## Picking out one of the crystals of space group P-4m2 by its minimum direct gap

Using GPAW 26.7.0 with RPBE, I went through 16 crystals of space group P-4m2 one at a time to find one with a minimum direct gap of 1.463 eV, within 0.100 eV.

The table lists the volume per atom of each candidate, known from previous calculations.

```
candidate,volume per atom (Å³)
SiC3,8.230
Al2SbAs,27.345
ZnBeS2,17.768
ScNbO4,11.098
AlInP2,23.959
Si3Sn,24.394
LaNbO4,13.211
HgPbS2,32.810
Al2AsP,22.663
CdZnS2,23.767
Ga2AsP,23.187
NbAlO4,10.324
MgHgS2,25.844
CdHgS2,27.572
GaAlAs2,24.387
ZrHf3O8,11.665
```

Among crystals of space group P-4m2, a larger volume per atom has mostly gone with a smaller minimum direct gap in earlier results, so the search uses that as a guide.

Al2AsP goes first and comes out at 1.605 eV. The result is above the target, so the next candidate should have a larger volume per atom. CdZnS2 has 23.767 Å³ and comes out at 1.427 eV. This result fits, so this crystal is the answer and the search ends.